## Which of the films that contain indium meets the surface energy requirement

We look for a crystal with a surface energy of 1.475 J/m², within 0.050 J/m², among 13 films that contain indium. Candidates are calculated one at a time with PBE, using Quantum ESPRESSO 7.5.

For each candidate, the mean nearest-neighbour distance has been calculated before. These values are collected in the table below.

<table>
<tr><th>candidate</th><th>crystal structure</th><th>film</th><th>mean nearest-neighbour distance (Å)</th></tr>
<tr><td>InSb(110)</td><td>zinc blende</td><td>14.1 Å</td><td>2.86</td></tr>
<tr><td>GaIn5P6(10-10)</td><td>P31m</td><td>6.2 Å</td><td>2.50</td></tr>
<tr><td>AlIn2N3(100)</td><td>Cmc2_1</td><td>5.1 Å</td><td>1.98</td></tr>
<tr><td>YScInN3(110)</td><td>I4mm</td><td>7.1 Å</td><td>2.25</td></tr>
<tr><td>In2B(001)</td><td>Pnnm</td><td>7.6 Å</td><td>2.30</td></tr>
<tr><td>ScInN2(010)</td><td>Cmmm</td><td>4.6 Å</td><td>2.20</td></tr>
<tr><td>Al2InN3(10-10)</td><td>P-3m1</td><td>5.2 Å</td><td>1.90</td></tr>
<tr><td>Ga2In3P5(100)</td><td>I-4m2</td><td>4.1 Å</td><td>2.41</td></tr>
<tr><td>ScInO3(11-20)</td><td>R3c</td><td>5.5 Å</td><td>2.04</td></tr>
<tr><td>Ga2InAsP2(100)</td><td>Imm2</td><td>4.0 Å</td><td>2.38</td></tr>
<tr><td>Al2GaInN4(11-20)</td><td>P3m1</td><td>6.5 Å</td><td>1.88</td></tr>
<tr><td>InCuSeS(11-20)</td><td>R3m</td><td>4.0 Å</td><td>2.36</td></tr>
<tr><td>Sc4AlInN6(010)</td><td>Cmmm</td><td>20.2 Å</td><td>2.16</td></tr>
</table>

Among films that contain indium, a larger mean nearest-neighbour distance has mostly gone together with a lower surface energy in earlier results, and the search uses this to choose the next candidate.

A first calculation for Ga2InAsP2(100) gives a surface energy of 0.458 J/m². Since the value is too low, the next choice is AlIn2N3(100), with a smaller mean nearest-neighbour distance of 1.98 Å. The result is 1.496 J/m². That value is close enough to 1.475 J/m², so this crystal is the one sought, found after two runs.